**Target minimum direct gap among crystals of two elements**

Which of 14 crystals of two elements has a minimum direct gap of 3.03 eV, within 0.20 eV? The minimum direct gap is calculated with HSE06@PBE in GPAW, one candidate at a time. Geometries come from a prior relaxation with r2SCAN+D3(BJ).

The mean atomic mass of each candidate is already known:

| candidate | mean atomic mass (u) |
|---|---|
| HBr (Cmc2_1) | 40.5 |
| SbI3 (P6_3) | 125.6 |
| HgO (Pnma) | 108.3 |
| ZrS3 (P2_1/m) | 46.9 |
| TeBr2 (rutile) | 95.8 |
| GeBr4 (P2_1/c) | 78.4 |
| HCl (I4mm) | 18.2 |
| HSe (P4_12_12) | 40.0 |
| BiBr3 (P6_322) | 112.2 |
| WS3 (P4/ncc) | 70.0 |
| SBr (Aea2) | 56.0 |
| GaS (P6_3mc) | 50.9 |
| ZrF4 (Ccce) | 33.4 |
| SnSe2 (Ibam) | 92.2 |

Among crystals of two elements, those with a higher mean atomic mass have mostly had a smaller minimum direct gap in earlier results, and the choice of candidates follows this.

The first candidate is SbI3, with a minimum direct gap of 2.53 eV. Since the value is too low, the search moves to a lower mean atomic mass: BiBr3 (112.2 u), giving 2.94 eV. The value falls inside the tolerance, so the search stops with this crystal.